**Tuning the in-plane stress of Si7Ge (Amm2) by biaxial strain in the (100) plane**

We want the biaxial strain in the (100) plane that brings the in-plane stress of Si7Ge (Amm2) to -0.94 GPa, give or take 0.20 GPa. Calculations with PBEsol, run in GPAW, are used to find it. We can run at -1, -0.5, +0.5 and +1 % and at no other settings.

Starting at +0.5 %, the result is 1.02 GPa. Current result too high. Physically, more stretching needs more tensile stress. That points towards -0.5 %, which returns -0.98 GPa. That is near enough to -0.94 GPa. Search finished after two runs.